A band gap of 3.209 eV, within 0.100 eV, is sought among 11 crystals that contain magnesium. The band gap of each candidate is obtained separately from a PBEsol+D3(BJ) calculation in GPAW 26.7.0. All structures were first relaxed with r2SCAN, and the properties were then calculated on those geometries. Already known for all of them, the mean atomic mass is shown in the following table.

```
candidate	structure	mean atomic mass (u)
MgS	P4_2/mnm	28.2
MgCd2Te3	Imm2	105.3
MgTe	P4_2/mnm	76.0
Mg6Sb3As	R-3m	58.6
MgCd5Se3S3	P3m1	76.6
Mg3SbAs	Cmme	53.9
MgO	P4_2/mnm	20.2
NaMgBO3	C2/c	17.7
MgZn2Te3	Cm	89.6
MgZn3O4	Pm	35.6
MgSe	P4_2/mnm	51.6
```

Among crystals that contain magnesium, a higher mean atomic mass has generally gone together with a smaller band gap in earlier results, which helps to decide which candidate to try. Starting with MgSe, the calculation gives 2.386 eV. Since the result lies below the target, the next candidate should have a lower mean atomic mass. The crystal MgZn3O4, with 35.6 u, gives 1.233 eV. For MgZn3O4 the result departed from the target against expectation, showing that the mean atomic mass is only part of the picture. The search carries on from here. As the result is too low, the search moves to a lower mean atomic mass and takes NaMgBO3 (17.7 u), which comes out at 3.829 eV. A straight line through the last two results puts the target at a mean atomic mass of about 22.0 u. Of the candidates left, MgO comes nearest, at 20.2 u, and gives 3.322 eV. As the result is too high, the search moves to a higher mean atomic mass and takes MgS (28.2 u), which comes out at 3.157 eV. The value is close enough to the target of 3.209 eV, so the search ends with this crystal.